I searched for the number of layers that gives LiHO (P4/nmm) an electron affinity of 0.862 eV, accepting a deviation of 0.006 eV. All runs used HSE06@PBE with GPAW. The crystal structures had been relaxed with r2SCAN+D3(BJ) before these calculations. Runs are possible at 1, 2, 3 and 4 layers and at no other settings.

At 4 layers, the calculation gives 0.827 eV. An extreme setting was used first, and the value it produced is too low. The remaining options are all on one side, so the next run is at 3 layers, with the result 0.834 eV. Still short of the target, though moving the right way. A run further along, at 2 layers, gave 0.859 eV. That is close enough to the target of 0.862 eV, and the search concludes after three runs.